In this exercise, the minimum direct gap of 11 crystals of two elements is calculated candidate by candidate with HSE06 in PySCF, until one is found at 10.200 eV within 0.400 eV. The structures on which these results rest had been relaxed with LDA beforehand. Each candidate's mean atomic mass is known already, and the table below lists it.

| candidate | structure | mean atomic mass (u) |
|---|---|---|
| SiSn | R-3m | 73 |
| InN | wurtzite | 64 |
| LiF | wurtzite | 13 |
| AlAs | zinc blende | 51 |
| LiF | rock salt | 13 |
| PbTe | rock salt | 167 |
| Si3Sn | R-3m | 51 |
| TiO2 | Fd-3m | 27 |
| InSb | zinc blende | 118 |
| GeS2 | I-42d | 46 |
| Si3Ge | R-3m | 39 |

Earlier results for crystals of two elements show that those with a higher mean atomic mass mostly have a smaller minimum direct gap. This guides the choice of the next candidate. The search starts at Si3Sn, whose calculated minimum direct gap is 0.432 eV. Too low a value calls for a lower mean atomic mass. The next candidate is LiF (wurtzite), at 13 u, and it yields 10.211 eV. The result matches the target of 10.200 eV within the tolerance, so this is the crystal we were looking for.